Here 8 crystals of space group P-3m1 that contain oxygen are searched for a minimum direct gap of 1.3 eV, within 0.1 eV. HSE06@PBE runs in GPAW take them one after another. All crystals were relaxed with rev-vdW-DF2 first. Already at hand is the mean atomic mass of every candidate:

| candidate | mean atomic mass (u) |
|---|---|
| Cd3H4O5 | 35.1 |
| Lu2Ge2O5 | 63.9 |
| Ga2Cd2O5 | 49.4 |
| CdH2O2 | 29.3 |
| In2Ge2O5 | 50.5 |
| WMoO4 | 57.3 |
| Y2Ge2O5 | 44.8 |
| Mg3H4O5 | 13.1 |

The choice rests on earlier results for crystals of space group P-3m1 that contain oxygen. There, the minimum direct gap is mostly smaller where the mean atomic mass is higher.

Starting with Y2Ge2O5 gives 1.8 eV. To bring the value down, the next candidate has a higher mean atomic mass: In2Ge2O5 (50.5 u). It returns 1.3 eV. The search ends here, after two runs. This crystal is the one sought.